## The longitudinal speed of sound of crystals of space group R3m that contain arsenic: a search for a given value

Calculations with PET-OMAD-S in UPET 0.3.1 are performed on one candidate at a time to find which of 9 crystals of space group R3m that contain arsenic has a longitudinal speed of sound of 4.481 km/s, within 0.060 km/s.

For each candidate, the volume per atom obtained in earlier calculations is given in the table below.

```
candidate     volume per atom (Å³)
Al3InBAs5                     22.1
CdSnBiAs                      32.2
Al3Ga2As5                     22.8
Al2Ga5Sb3As4                  25.3
Ga7Sb4As3                     26.0
Al3BAs4                       20.6
GaBAs2                        18.0
AlGa3InAs5                    23.9
GaIn4As5                      27.2
```

The choice of candidates was guided by earlier results for crystals of space group R3m that contain arsenic, according to which those with a larger volume per atom mostly show a lower longitudinal speed of sound.

For Ga7Sb4As3, the first crystal calculated, the longitudinal speed of sound comes out as 4.135 km/s. The result lies below the target. Accordingly, AlGa3InAs5, whose volume per atom of 23.9 Å³ is smaller, is calculated next and gives 4.556 km/s. A straight line through the last two results places the target at a volume per atom of about 24.3 Å³. Of the remaining candidates, Al2Ga5Sb3As4 comes nearest (25.3 Å³) and gives 4.443 km/s. The target of 4.481 km/s is reached within the tolerance, and the search was completed after three runs with this crystal.